**Finding a crystal with the wanted electronic permittivity among crystals that contain silicon**

Among 11 crystals that contain silicon, we want one whose electronic permittivity comes to 6.396, within 0.200. Calculations run one candidate at a time with r2SCAN in the unnamed plane-wave code. For each candidate, the band gap from earlier calculations is as follows.

\begin{tabular}{lr}
\hline
candidate & band gap (eV) \\
\hline
ZnSiAs2 (I-42d) & 1.4 \\
SiO2 (P3\_221) & 6.6 \\
Si2N2O (Cmc2\_1) & 5.6 \\
SiC (zinc blende) & 1.7 \\
Si2SnO6 (C2) & 4.1 \\
SiPbO3 (cubic perovskite) & 2.2 \\
HfSi3Ge2N8 (Cc) & 3.5 \\
Si3Ge3N8 (Cc) & 3.9 \\
Si6GeSn5N16 (P1) & 2.2 \\
Si2GeSn3N8 (Cm) & 1.6 \\
SiO2 (rutile) & 6.5 \\
\hline
\end{tabular}

Earlier results for crystals that contain silicon show that those with a larger band gap mostly have a lower electronic permittivity, which helps choose where to look next.

Our first calculation is for Si6GeSn5N16 and gives 4.789. That is too low, so a crystal with a smaller band gap is next: ZnSiAs2, whose band gap is 1.4 eV. It gives 10.979. The value lies above the target, and SiC, whose band gap of 1.7 eV is larger, is tried next. The result is 6.521. That matches the target of 6.396, and the search ends after three runs.